Screening sheets that contain selenium for a target effective hole mass

The goal was to identify which of 8 sheets that contain selenium has an effective hole mass of 0.593 mₑ to within 0.020 mₑ. For this purpose, the effective hole mass was calculated with rVV10 in VASP, one candidate after another. Values of the band gap for all candidates are available from earlier calculations and are listed below.

| candidate | form | band gap (eV) |
|---|---|---|
| Sn4SeS7 | single layer | 1.2 |
| Th2SeS5 | single layer | 1.5 |
| Al2Se5 | 2 layers | 1.3 |
| HfIn2Se3 | 2 layers | 0.3 |
| Hf4SeS7 | single layer | 1.1 |
| AsSe2 | 2 layers | 1.1 |
| MoSe2 | single layer | 1.4 |
| PbSeO3 | 2 layers | 3.0 |

Earlier results for sheets that contain selenium show that those with a larger band gap mostly also have a larger effective hole mass, and this trend guided the choice among the candidates. The initial calculation, for PbSeO3, gives 3.342 mₑ. The value exceeds the target, and we therefore selected Hf4SeS7, whose band gap of 1.1 eV is smaller. Its calculation gives 0.249 mₑ. A straight line through the last two results puts the target at a band gap of about 1.3 eV. Of those left, Al2Se5 comes nearest (1.3 eV), and it gives 0.693 mₑ. This is above the target, so we turned to a crystal with a smaller band gap, namely Sn4SeS7 (1.2 eV), which gives 0.519 mₑ. The search does not yield a crystal with the desired properties. On the basis of the results already in hand and the rule that directed the choice of candidates, such a crystal would have a band gap from 1.2 eV to 1.3 eV, but none of the untried candidates lies in this range. The nearest approach to it came from Sn4SeS7, with 0.519 mₑ.